The search is for a crystal among 15 crystals of 5 elements whose band gap is 0.428 eV, within 0.100 eV. Candidates are calculated one at a time with revPBE in FLEUR MaX-R8.1. The geometries come from an earlier relaxation with PBEsol. The mean atomic mass of each candidate is already known and is listed below.

| candidate | mean atomic mass (u) |
|---|---|
| Ti2CoNiPd2Si2 (Pm) | 60.3 |
| ZrHfTi2Si4Ge4 (C2) | 64.0 |
| BaSrHfTiO6 (F-43m) | 54.7 |
| Ga2In2SbAsP2 (P3m1) | 78.5 |
| BaSrZrSnO6 (F-43m) | 53.1 |
| Al3In3SbAs3P2 (P31m) | 69.5 |
| BaSrZrPbO6 (F-43m) | 61.9 |
| CoNiPd2Si2Sn2 (Pm) | 78.0 |
| CsRbY2Cd2N4 (P222) | 67.7 |
| BaSrTiSnO6 (P4mm) | 48.8 |
| CoNiPd2Si2Ge2 (Pm) | 66.5 |
| CaScBiTe2Se2 (P2/m) | 101.0 |
| Hf3WMo2C3N3 (P31m) | 82.4 |
| BaSrZnTeO6 (F-43m) | 51.4 |
| CaLuScTe2Se2 (P2/m) | 96.2 |

For crystals of 5 elements, previous results indicate that the band gap is mostly smaller where the mean atomic mass is higher. The search uses this to select candidates.

1. For BaSrTiSnO6, the first candidate, the calculated band gap is 1.969 eV.
2. The value exceeds the target, so the search moves to a higher mean atomic mass, taking CsRbY2Cd2N4 (67.7 u). Its result is 0.481 eV.

With this result the search is complete after two runs, and this crystal is the one sought.